Value of thickness of a film with (110) faces giving a required mean nearest-neighbour distance for NaCl (rock salt)

Sought: the thickness of a film with (110) faces at which NaCl (rock salt) has a mean nearest-neighbour distance of 2.742 Å, within 0.006 Å. Calculated with PBEsol in Quantum ESPRESSO 7.5. Runs are possible only at the following settings: 4, 9.9, 15.8 and 21.8 Å.

Starting at 15.8 Å gives 2.755 Å. Too high, with no direction known from one run. A second run at 9.9 Å yields 2.739 Å. The result is within the tolerance, and the search stops.